Which of the films that contain bromine had the wanted electron affinity

The goal was to find, among 13 films that contain bromine, a crystal with an electron affinity of 1.602 eV, give or take 0.100 eV. Candidates were calculated one by one with r2SCAN in VASP. Before these calculations, the crystal structures had been relaxed with PBEsol.

Earlier calculations had already given the band gap of each candidate, as listed below.

| candidate | crystal structure | film | band gap (eV) |
|---|---|---|---|
| InBr(010) | Cmcm | 12.1 Å | 1.3 |
| CsPbBr3(010) | Pnma | 9.1 Å | 3.6 |
| CsBr(001) | rock salt | 3.6 Å | 4.9 |
| CsK3Tl2Br6(11-20) | – | 7 Å, Tl at the surface | 3.8 |
| Si2Ge2Br(010) | – | 13 Å, H-capped, Br at the surface | 0.5 |
| Rb2CaH3Br(001) | – | 15 Å, Br at the surface | 4.1 |
| Zr3Si3Br2N6F4(010) | – | 7 Å, Br at the surface | 3.2 |
| Sr2Ca2H7Br(010) | – | 14 Å, Br at the surface | 3.6 |
| Cs2SnBrCl5(100) | I4mm | 14.8 Å | 2.8 |
| K2BrCl(11-20) | R-3m | 9.0 Å | 4.8 |
| AgBr(11-20) | wurtzite | 8.7 Å | 2.1 |
| In2IBr(010) | Amm2 | 11.6 Å | 1.5 |
| Tl2BrCl(11-20) | R-3m | 9.1 Å | 3.3 |

Previous calculations on films that contain bromine had shown a tendency for the electron affinity to be smaller when the band gap was larger. That tendency guided which candidate came next. CsPbBr3(010) was calculated first. Its electron affinity came to 2.520 eV. Too high, and the search moved to a larger band gap, choosing K2BrCl(11-20) (4.8 eV), which gave 1.109 eV. A straight line through the last two results put the target at a band gap of about 4.4 eV. Of the remaining candidates, Rb2CaH3Br(001) came nearest, with 4.1 eV, and it gave 2.052 eV. That was where the search stopped. Both the earlier results and the guiding rule pointed to a band gap between 4.1 eV and 4.8 eV, but none of the remaining candidates sat in that window. Rb2CaH3Br(001) had come closest, at 2.052 eV.